Searching crystals that contain hafnium for a target net spin moment per atom

Among 10 crystals that contain hafnium, we looked for a net spin moment per atom of 0.122 μB, within 0.030 μB. The net spin moment per atom was computed with r2SCAN in the unnamed plane-wave code for one candidate at a time.

For each candidate, the volume per atom is known from earlier calculations, as shown in the following table.

\begin{tabular}{lrr}
\hline
candidate & structure & volume per atom (Å³) \\
\hline
Sr2HfRuO6 & P4/mmm & 12.967 \\
HfTiNbO6 & Imm2 & 10.116 \\
Hf2TiCrN4 & P2/m & 10.445 \\
Hf2NbVO8 & I-4 & 10.727 \\
HfV3Co4 & Im-3m & 13.029 \\
HfCo3 & R-3m & 12.832 \\
HfTi2VO8 & Pmm2 & 10.049 \\
KHf2FeO6 & Amm2 & 13.791 \\
Ba2HfRuO6 & P4/mmm & 13.768 \\
BaHfCr2O7 & Imma & 11.934 \\
\hline
\end{tabular}

For crystals that contain hafnium, earlier results show that the net spin moment per atom is mostly larger where the volume per atom is larger. The search made use of this.

For Ba2HfRuO6, the first candidate, the net spin moment per atom is 0.212 μB. To lower the result, we chose HfV3Co4, whose volume per atom is smaller (13.029 Å³). This gives 0.914 μB. The result for HfV3Co4 runs against the expected trend. So the volume per atom does not fully determine the outcome. To lower the result, we chose HfTi2VO8, whose volume per atom is smaller (10.049 Å³). This gives 0.083 μB. The linear estimate for the volume per atom is 10.189 Å³. Among those left, HfTiNbO6 is closest, at 10.116 Å³. Its value is 0.111 μB. It is therefore the crystal we were looking for. The search took four runs.